Calculations with LDA in VASP 6.6.1 are used to find the pressure that brings the volume per atom of GeSn4C3 (P3m1) to 17.2 Å³ within 0.1 Å³. Calculations are available only at the following settings: 0, 2, 4 and 8 GPa.

The first run, at 0 GPa, gives 18.4 Å³.

At this stage the result is too high. It is known that pressure lowers the volume per atom. The search therefore moves to 2 GPa, where the value is 18.0 Å³.

As the last step was in the right direction but too small, the setting is advanced to 8 GPa. The result is 17.2 Å³.

The result agrees with the target of 17.2 Å³ within the tolerance, so no further runs are needed.